For Li2TaNbO6 (R-3), we look for the biaxial strain in the (0001) plane that brings the band gap to 2.740 eV, allowing a deviation of 0.004 eV, and we do so by running PBE calculations in SIESTA 5.4.2. The starting point for these calculations was a set of structures already relaxed with PBEsol. The only settings at which we can run the calculation are -1, 0, +1 and +2 %.

At 0 %, the first calculation gives a value of 2.806 eV. The value is above the target, but from one run alone we cannot tell in which direction to go. A second run at +2 % gives 2.740 eV. Since this is within the tolerance of the target, the search ends at this point.